### Adjusting biaxial strain in the (001) plane to reach a target band gap for PbTiO3 (I4/m)

Goal: a band gap of 2.35 eV for PbTiO3 (I4/m), within 0.01 eV, by adjusting the biaxial strain in the (001) plane. All runs use PBE in CP2K. Only the following settings can be used for a run: 0, +0.75, +1.5 and +2.25 %.

The first run, at +0.75 %, gives 2.39 eV. That is too high, and one run does not tell me which way to go, so I make a second run at +1.5 %. It gives 2.43 eV. A linear estimate from the last two runs puts the target near 0.00 %, so I run at 0 %, the closest setting available. It gives 2.35 eV. So the answer is 0 %, with 2.35 eV, found in three runs.